For Cd3Se2S (Cmc2_1), we search for the share of Cd replaced by Mg at which the volume per atom equals 27.7 Å³ within 0.2 Å³. All runs use MACE-MPA-0 in MACE 0.3.16. Only 0, 33.3, 66.7, 83.3 and 100 % are available as settings for the runs.

A first run at 100 % returns 25.9 Å³.

The first run uses the extreme setting and gives a value that is too low. Only settings on one side remain, so the search moves to 83.3 %, which gives 26.3 Å³.

The linear estimate from the last two runs points to about 25 %. We run at 33.3 %, the closest available setting, and obtain 27.8 Å³.

The result meets the target 27.7 Å³ within the tolerance, and we stop here after three runs.